This search looks for the biaxial strain in the (0001) plane that gives MgZnSe2 (P3m1) a mean nearest-neighbour distance of 2.463 Å. The tolerance is 0.001 Å. Each run uses PBEsol+D3(BJ) in SIESTA. Only -1.6, -0.8, 0, +0.8 and +1.6 % can be used. Other settings are not available for runs.

At 0 %, the first calculation gives 2.475 Å. The value so far is too high. It is known that stretching a crystal usually moves its atoms apart. The next setting is therefore -0.8 %. It gives 2.469 Å. A linear estimate from the last two runs points to about -1.60 %. The closest setting that can be used is -1.6 %. The result there is 2.462 Å. The target is met. The search ends here, after three runs.